Target bulk modulus among crystals that contain lutetium

This record asks which of 12 crystals that contain lutetium has a bulk modulus of 72.25 GPa, to within 3.00 GPa. The bulk modulus is calculated for one candidate at a time with PBE in GPAW 26.7.0.

Values of formation energy from earlier calculations are listed for every candidate below.

```json
[
  {"candidate": "LuTl3", "structure": "Cu3Au type", "formation energy (eV/atom)": -0.13},
  {"candidate": "LuIn3", "structure": "Cu3Au type", "formation energy (eV/atom)": -0.33},
  {"candidate": "LuHg", "structure": "CsCl type", "formation energy (eV/atom)": -0.44},
  {"candidate": "LuY2B6", "structure": "R-3m", "formation energy (eV/atom)": -0.61},
  {"candidate": "LuAl2", "structure": "cubic Laves", "formation energy (eV/atom)": -0.48},
  {"candidate": "Lu3TiH8", "structure": "Pm-3m", "formation energy (eV/atom)": -0.59},
  {"candidate": "LuMgZn2", "structure": "Heusler", "formation energy (eV/atom)": -0.29},
  {"candidate": "Li2LuMg", "structure": "Heusler", "formation energy (eV/atom)": 0.10},
  {"candidate": "LuTi3H8", "structure": "Pm-3m", "formation energy (eV/atom)": -0.49},
  {"candidate": "LuSe", "structure": "rock salt", "formation energy (eV/atom)": -1.52},
  {"candidate": "LuZnAlPd", "structure": "F-43m", "formation energy (eV/atom)": -0.59},
  {"candidate": "Lu2Al2InAs", "structure": "Amm2", "formation energy (eV/atom)": -0.48}
]
```

For crystals that contain lutetium, earlier results link a higher formation energy to a lower bulk modulus in most cases, so candidates were chosen with this in mind.

1. LuY2B6 is calculated first and gives 169.17 GPa.
2. To bring the value down, a candidate with a higher formation energy is needed. LuTl3, whose formation energy is -0.13 eV/atom, gives 46.21 GPa.
3. On a linear estimate the target corresponds to a formation energy of about -0.23 eV/atom. Among those left, LuMgZn2 lies closest with -0.29 eV/atom. Its result is 63.10 GPa.
4. Taking the last two results as points on a straight line places the target at a formation energy near -0.38 eV/atom. With -0.33 eV/atom, LuIn3 is the nearest remaining candidate. It gives 54.98 GPa.
5. Contrary to the rule of thumb, LuIn3 ended up further from the target. Evidently formation energy is not all that counts. The search goes on. As the result falls short of the target, the next candidate has a lower formation energy. LuTi3H8 (-0.49 eV/atom) yields 124.34 GPa.
6. Draw a straight line through the last two results. It reaches the target near a formation energy of -0.37 eV/atom. The closest remaining candidate is LuHg (-0.44 eV/atom), and it gives 70.35 GPa.

The search ends with this crystal, whose result is within the tolerance.